### Matching a set minimum direct gap within a group of crystals of three elements

Task: find which of 9 crystals of three elements has a minimum direct gap of 1.1 eV within 0.1 eV, calculating the minimum direct gap with revTPSS in VASP for one candidate at a time. The geometries come from an earlier relaxation with r2SCAN. Each candidate's mean atomic mass is known beforehand and given below.

| candidate | mean atomic mass (u) |
|---|---|
| VAgO3 (R-3) | 41 |
| MgZn3O4 (Cmmm) | 36 |
| Ca3ZnO4 (Cmmm) | 31 |
| KSnAs (P6_3mc) | 78 |
| AgHF2 (R-3m) | 37 |
| TaRhO4 (I4_1md) | 58 |
| SnSiO4 (P321) | 35 |
| Ge3SnO8 (Immm) | 39 |
| Na2Hf3Cl8 (R3m) | 67 |

The choice is guided by earlier results for crystals of three elements: a higher mean atomic mass mostly means a smaller minimum direct gap. For VAgO3, tried first, the minimum direct gap comes out at 1.5 eV. To come down, the search turns to a higher mean atomic mass: TaRhO4 (mean atomic mass 58 u) yields 1.1 eV. The result meets 1.1 eV within the tolerance, and this crystal is the one looked for.